Which biaxial strain in the (11-20) plane gives ScGaO3 (P6_3/mmc) a density of 4.994 g/cm³, within 0.010 g/cm³? Runs with PBEsol in the unnamed code settle this. Restrict the search to -2.4, -1.2, 0, +1.2 and +2.4 %, since these are the only settings at which runs can be carried out.

The first run, at +2.4 %, gives 4.805 g/cm³.

So far the result is too low, and stretching a crystal usually lowers its density. This points to 0 %, where we obtain 4.933 g/cm³.

A straight line through the last two runs reaches the target at about -1.1 %. The nearest available setting is -1.2 %, which gives 4.992 g/cm³.

That lies within the tolerance, and the search is complete after three runs.